Runs with PBE in the unnamed plane-wave code determine at which share of S replaced by Cl the lattice parameter a of Al2HgS4 (P-42m) equals 5.227 Å, within 0.002 Å. For this question, the workflow performs runs at 0, 6.25, 12.5 and 25 % and at no intermediate setting.

At 6.25 %, the first calculation yields 5.231 Å. This is too high, and one run does not show which way to move, so the second run goes to 25 %. It gives 5.176 Å. The results at 6.25 % and 25 % lie on either side of the target. A run at 12.5 %, between them, yields 5.221 Å. The target of 5.227 Å lies between the results for 6.25 % and 12.5 %, which are neighbouring settings, but neither result falls within the tolerance. The closest is 6.25 %, with 5.231 Å. A straight line between the two results reaches the target at about 8.7 %.